**Matching a required substitution energy within a set of point defects in crystals that contain aluminium**

This search looked for a crystal among 10 point defects in crystals that contain aluminium whose substitution energy was 0.47 eV to within 0.07 eV. Each candidate was calculated separately with SevenNet-l3i5 in SevenNet.

Values of change in volume per atom for each candidate, taken from earlier calculations, were as follows.

\begin{tabular}{lrrr}
\hline
candidate & crystal structure & defect & change in volume (\%) \\
\hline
VAl2Fe4W & P4/mmm & Zn-doped, cell of 32 atoms & 0.82 \\
AlCuPt2 & P4/mmm & Au-doped, cell of 32 atoms & 1.42 \\
Al7Ga & Cmmm & Zn-doped, cell of 32 atoms & -0.49 \\
Al3In2SbAs4 & R3m & Si-doped, cell of 30 atoms & 0.33 \\
AlGaAsP & Pmm2 & In-doped, cell of 32 atoms & 1.60 \\
Al3Cu2 & P-3m1 & Ni-doped, cell of 30 atoms & -0.77 \\
AlFeCo2 & Heusler & Si-doped, cell of 32 atoms & -0.71 \\
Al2PN & P3m1 & Si-doped, cell of 36 atoms & 4.43 \\
AlCuTe2 & I-42d & Ga-doped, cell of 32 atoms & 0.07 \\
Al6Ni2IrRu3 & P4mm & Cu-doped, cell of 24 atoms & 0.70 \\
\hline
\end{tabular}

In earlier results for point defects in crystals that contain aluminium, a higher substitution energy was mostly found where the change in volume per atom was larger. This trend guided the search.

Starting with Si-doped AlFeCo2, the result was -0.04 eV. Being too low, the value called for a crystal with a larger change in volume per atom. Ga-doped AlCuTe2, at 0.07 %, was chosen and gave 0.29 eV. A straight line through the last two results gave about 0.50 % for the change in volume per atom at the target. The candidate left closest to this was Si-doped Al3In2SbAs4, at 0.33 %, and it gave 1.62 eV. The search ended without a match. Based on the results so far and the rule that guided the search, the wanted crystal was expected to have a change in volume per atom between 0.07 % and 0.33 %, but none of the untried candidates fell in that range. The closest result was that of Ga-doped AlCuTe2, at 0.29 eV.